Finding the biaxial strain in the (001) plane that gives Sr2ZnN2 (I4/mmm) a chosen mean nearest-neighbour distance

The question here is at which biaxial strain in the (001) plane the mean nearest-neighbour distance of Sr2ZnN2 (I4/mmm) reaches 2.0897 Å, within 0.0010 Å. We answer it with PBEsol calculations in Quantum ESPRESSO 7.5. The settings we can run are -1, 0, +1 and +2 %, and those are the only ones available to us.

At 0 %, our first calculation comes out at 2.0973 Å.

That is too high, and from one run we can't tell which way to go. So we try +1 % as well, which gives 2.0902 Å. That is within the tolerance of the target, so the search ends here.